Which of 14 crystals of space group P3m1 has a minimum direct gap of 1.75 eV, within 0.10 eV? Candidates were calculated one at a time using PBE in Quantum ESPRESSO 7.5. The table below records the formation energy of each candidate, as obtained in earlier calculations.

\begin{tabular}{lr}
\hline
candidate & formation energy (eV/atom) \\
\hline
LiLaHf3PbO9 & -2.986 \\
Y2Al3BN6 & -0.935 \\
La2YAlO6 & -2.999 \\
AlGa5As2P4 & -0.266 \\
Al2Ga3In3P8 & -0.371 \\
Zn2Be2SeS3 & -0.823 \\
LaLuY2O6 & -3.461 \\
LaYSc2O6 & -3.373 \\
Al3InN4 & -0.928 \\
Si5PbC6 & 0.169 \\
CsYWMoO8 & -2.524 \\
Zn3Cd3Te4Se2 & -0.484 \\
Al2GaP3 & -0.566 \\
Al6AsP5 & -0.602 \\
\hline
\end{tabular}

For crystals of space group P3m1, earlier results indicated that the minimum direct gap was mostly smaller where the formation energy was higher. The search made use of this.

The first candidate was Al3InN4, with a minimum direct gap of 1.32 eV.

The value was below the target. Y2Al3BN6 followed, with a lower formation energy of −0.935 eV/atom, and yielded 1.75 eV.

This crystal fulfilled the target, 1.75 eV, and the search ended after two runs.